Finding a specified median optical transition energy among crystals of four elements

Aim of this experiment: find, among 12 crystals of four elements, one with a median optical transition energy of 2.85 eV (tolerance 0.20 eV). Method: PBEsol in VASP, one candidate after the other.

Earlier calculations already give the minimum direct gap for every candidate. These values are collected in the following table.

```json
[
  {"candidate": "LaScAl2O6 (P-3m1)", "minimum direct gap (eV)": 3.9},
  {"candidate": "Mg2InAgS4 (I-42m)", "minimum direct gap (eV)": 1.6},
  {"candidate": "TaNbAl2O8 (P2)", "minimum direct gap (eV)": 3.6},
  {"candidate": "CuTeCN (P6_3mc)", "minimum direct gap (eV)": 1.4},
  {"candidate": "Zn4SiGeO8 (I-4)", "minimum direct gap (eV)": 2.4},
  {"candidate": "HfSnPb2O6 (P4/mmm)", "minimum direct gap (eV)": 2.4},
  {"candidate": "CuSeCN (P6_3mc)", "minimum direct gap (eV)": 1.8},
  {"candidate": "Zn3Be2TeS4 (R3m)", "minimum direct gap (eV)": 1.4},
  {"candidate": "Mg2SiSnAs4 (I-4)", "minimum direct gap (eV)": 1.0},
  {"candidate": "Li2TaBiO6 (R3)", "minimum direct gap (eV)": 1.8},
  {"candidate": "CdCu2SiTe4 (Ama2)", "minimum direct gap (eV)": 0.2},
  {"candidate": "TaNbIn2O8 (P2)", "minimum direct gap (eV)": 3.5}
]
```

For crystals of four elements, earlier results indicate that the median optical transition energy is mostly higher when the minimum direct gap is larger. The next candidate is chosen with this in mind.

The first calculation, for Zn4SiGeO8, gives 9.67 eV. Too high. The next candidate should have a smaller minimum direct gap, so we take CdCu2SiTe4, whose minimum direct gap is 0.2 eV. Result: 2.83 eV. The search is complete: this is the crystal we were after, found after two runs.